Finding the biaxial strain in the (0001) plane that gives AlN (wurtzite) a target band gap

The band gap of AlN (wurtzite) depends on the biaxial strain in the (0001) plane. Which biaxial strain in the (0001) plane gives 3.46 eV, within 0.04 eV? PBEsol calculations in Quantum ESPRESSO are used to find out. Runs are available only at 0, +1.5, +3 and +4.5 %.

Starting at 0 % gives 4.08 eV. The first run used the setting at the end of the range, and its value was too high. Only settings on one side remain. The next run uses +1.5 % and gives 3.77 eV. By a straight line through the last two results, the target lies near +3.0 %. So the next run is at +3 %. It gives 3.48 eV. This is within the tolerance. The search ends.